# Target elastic constant C12 in crystals that contain zinc

Which of 11 crystals that contain zinc has an elastic constant C12 of 26.7 GPa, within 4.0 GPa? The elastic constant C12 is calculated with PBEsol in CP2K 2026.2, one candidate at a time.

The formation energy of every candidate has been calculated before. These values appear in the table.

| candidate | formation energy (eV/atom) |
|---|---|
| Sr3ZnO4 (Pm-3m) | -2.2601 |
| HfZn2Ga (P4/mmm) | -0.4134 |
| Sr3ZnO (Pm-3m) | -1.0952 |
| Zn2PbN2 (P-3m1) | 0.2773 |
| LiZnP (half-Heusler) | -0.5568 |
| Zn2SeO (P-4m2) | -0.9262 |
| ZnNi2Ge (Heusler) | -0.2345 |
| MnZn (CsCl type) | 0.0542 |
| ZnPbS2 (R-3m) | -0.4936 |
| ZnSnN2 (P3m1) | 0.1018 |
| LiZnPTe4 (I-4) | -0.2465 |

Earlier work on crystals that contain zinc links formation energy to elastic constant C12. A higher formation energy mostly comes with a higher elastic constant C12. The choice of candidates follows this.

1. We start with Zn2SeO, which gives 70.7 GPa.
2. The result is above the target, so we pick a crystal with a lower formation energy. This is Sr3ZnO, with -1.0952 eV/atom. It yields 28.0 GPa.

This crystal is the one we were looking for. The search ends after two runs.